# Which biaxial strain in the (0001) plane gives the wanted mean nearest-neighbour distance for AlGaIn2O6 (R3)

At which biaxial strain in the (0001) plane does the mean nearest-neighbour distance of AlGaIn2O6 (R3) equal 2.002 Å, within 0.002 Å? Calculations with SevenNet-0 in SevenNet settle it. Settings are fixed in advance. They are 0, +1, +2 and +3 %, and runs are possible at these only.

First run: at 0 %, the value is 1.982 Å. The value so far is too low. It is known that stretching a crystal usually moves its atoms apart. The next setting is therefore +1 %. It gives 1.992 Å. A linear estimate from the last two runs points to about +2.0 %. The closest setting that can be used is +2 %. The result there is 2.003 Å. With 2.003 Å at +2 %, the target of 2.002 Å is reached. That took three runs.